At which thickness of a hydrogen-capped film with (110) faces does GeSn (zinc blende) have a minimum direct gap of 1.0 eV, within 0.1 eV? Calculations with PBE in VASP 6.6.1 provide the answer. The calculations can only be run at the following settings: 4.4, 6.6, 8.8 and 11 Å.

At 11 Å, the starting point, the result is 0.3 eV. Since the first run, made at the end of the range, gave a value that was too low, every setting that could raise it lies on the same side. We take 6.6 Å next and find 1.0 eV. Since this lies within the tolerance, no further runs are needed. In total the search took two runs.